From 11 crystals of space group Cmmm, a crystal is to be identified whose density of states near the Fermi level is 0.313 states/eV per atom, within 0.030 states/eV per atom. The density of states near the Fermi level is obtained one candidate at a time from rev-vdW-DF2 calculations in CP2K 2026.2. Prior to the calculations, each crystal structure had been relaxed with r2SCAN. For each candidate, the already known mean atomic mass is listed below.

| candidate | mean atomic mass (u) |
|---|---|
| Cu5Pt | 85.47 |
| ZrRu3N4 | 56.31 |
| GaIn3Se4 | 91.26 |
| TiTaAl6 | 48.84 |
| Y3HfN4 | 62.65 |
| W5Mo | 169.19 |
| Y3ZrN4 | 51.75 |
| NbW5 | 168.68 |
| TaW5 | 183.36 |
| TiW | 115.85 |
| Y3TiN4 | 46.33 |

Among crystals of space group Cmmm, a higher mean atomic mass has in earlier results mostly gone with a higher density of states near the Fermi level, and the search is guided accordingly. For Y3TiN4, the first candidate, the calculation gives 0.203 states/eV per atom. Since the value is too low, a candidate with a higher mean atomic mass is chosen, namely ZrRu3N4 (56.31 u). The calculation gives 0.951 states/eV per atom. The last two results suggest, by a linear estimate, a mean atomic mass of about 47.80 u. TiTaAl6 is closest among those left, at 48.84 u. It yields 0.295 states/eV per atom. The result matches the target of 0.313 states/eV per atom within the tolerance, so this crystal is the one looked for, found after three runs.